## The biaxial strain in the (0001) plane needed for a chosen Fermi velocity in WN (WC type)

The question is at which biaxial strain in the (0001) plane the Fermi velocity of WN (WC type) reaches 6.98 ×10⁵ m/s, within 0.01 ×10⁵ m/s. We answer it with WC calculations in Quantum ESPRESSO. Only 0, +1, +2 and +3 % are possible settings for a run here.

Run one, at 0 %: 7.14 ×10⁵ m/s. The first run used an end of the available range and gave a value above the target. Only settings on one side remain, so +1 % is run next. It gives 7.09 ×10⁵ m/s. A linear estimate through the last two runs points to about +3.2 %. We run the nearest setting, +3 %, and obtain 6.88 ×10⁵ m/s. The linear estimate from the last two runs is about +2.0 %. The nearest setting we can use is +2 %: 6.99 ×10⁵ m/s. That is within the tolerance, so the search stops here.